The aim is to find, among 9 crystals of space group Cm that contain selenium, one with a formation energy of −0.63 eV/atom within 0.01 eV/atom. Candidates are calculated one at a time with PBE in VASP 6.6.1.

The table below gives the known mean atomic mass of every candidate.

| candidate | mean atomic mass (u) |
|---|---|
| Zn2Hg2Te3Se | 124.2 |
| KNaAg2Se2 | 72.6 |
| Ge2Sb2Te2Se2S | 92.7 |
| In4Se2SBr | 91.1 |
| KTlAg6Se4 | 100.5 |
| LiSbSe2 | 71.7 |
| InAgHg2Se4 | 117.5 |
| MnZnCd2Se4 | 82.6 |
| Zn2Hg3Te4Se | 132.2 |

Previous calculations on crystals of space group Cm that contain selenium show a tendency for the formation energy to be higher when the mean atomic mass is higher, and this informs the selection. The first candidate is In4Se2SBr, whose formation energy comes out as −0.38 eV/atom. Since the result is too high, LiSbSe2 is chosen next for its lower mean atomic mass of 71.7 u. The result is −0.63 eV/atom. This crystal fulfils the requirement. No further candidates are examined.